Searching crystals that contain germanium for a target band gap

Goal: find among 14 crystals that contain germanium one with a band gap of 0.66 eV within 0.10 eV. Candidates are calculated one after another using HSE06 in VASP 6.6.1. Geometry relaxation was done separately, using PBEsol.

The table lists the mean atomic mass of all candidates, known beforehand.

```
candidate     structure  mean atomic mass (u)
Mg2Zn2SiGeO8       Imm2                  29.1
Cd2GeSnP4           I-4                  67.5
Si3Ge5SnPb           P1                  77.3
K3LiGe4            Pnma                  51.8
CrGeTe2            Pnnm                  95.0
Ge2Sb2Te3SeS         Cm                  98.1
SiGe2Sn           P-4m2                  73.0
Hf3GeO8            Pmmm                  61.3
Ru3WGe4              R3                  97.2
ZnCdGeSnO6           R3                  46.5
BeGeSb2            P3m1                  81.3
Ru2Os2GeSn3          P1                 126.4
Si7GeSn4             Pm                  62.0
Sc2GeTe2Se2          P1                  82.2
```

For crystals that contain germanium, earlier results link mean atomic mass and band gap. A higher mean atomic mass mostly means a smaller band gap. The next candidate is chosen on that basis. Ge2Sb2Te3SeS is calculated first. It gives 0.17 eV. The value is too low, so the search moves to a lower mean atomic mass. CrGeTe2 has 95.0 u, and its result is 0.00 eV. Unexpected: CrGeTe2 ends up further from the target. The mean atomic mass is not the whole story. The search continues. We are below the target, so I chose Sc2GeTe2Se2, which has a lower mean atomic mass (82.2 u). The calculation gives 0.39 eV. Linear estimate from the last two results: mean atomic mass of about 73.3 u. Nearest remaining candidate: SiGe2Sn, 73.0 u. Result: 0.61 eV. This is the crystal that was looked for. The search ends here.